We have 15 crystals that contain calcium and want one with a volume per atom of 23.212 Å³, give or take 1.000 Å³. The volume per atom is calculated with r2SCAN+rVV10, using the unnamed code, for one crystal at a time.

The mean atomic mass of all candidates is known beforehand and is given in the table.

| candidate | mean atomic mass (u) |
|---|---|
| BaSrCa2N2Cl2 (R3m) | 51 |
| BaSrCa2Sb2O (I4mm) | 81 |
| CaZnO2 (P3m1) | 34 |
| CaPbI4 (P2/m) | 126 |
| BaCaWPbO6 (I-4) | 66 |
| CaMgSi2O6 (C2/c) | 22 |
| CaMgCl4 (P-3m1) | 34 |
| BaCaTi2O6 (P4mm) | 37 |
| BaCaSi4 (P-3m1) | 48 |
| Ca2AlAgTe4 (I-42m) | 91 |
| CaSe2 (I4/mmm) | 66 |
| Ca4Sb2O (I4/mmm) | 60 |
| CaMgCl4 (P2/m) | 34 |
| CaF2 (fluorite) | 26 |
| CaMg3Cl8 (C2/m) | 33 |

Earlier results for crystals that contain calcium suggest a trend: a higher mean atomic mass usually comes with a larger volume per atom. The choice of candidates follows this trend.

For CaMgCl4 (P2/m), our first candidate, the calculation gives 24.820 Å³. The result is above the target, so the next candidate should have a lower mean atomic mass. We take CaF2, whose mean atomic mass is 26 u, and get 13.248 Å³. A linear estimate from the last two results points to a mean atomic mass near 33 u. The closest remaining candidate is CaMg3Cl8 (33 u), which gives 23.465 Å³. That is within the tolerance, so this crystal is the one we wanted.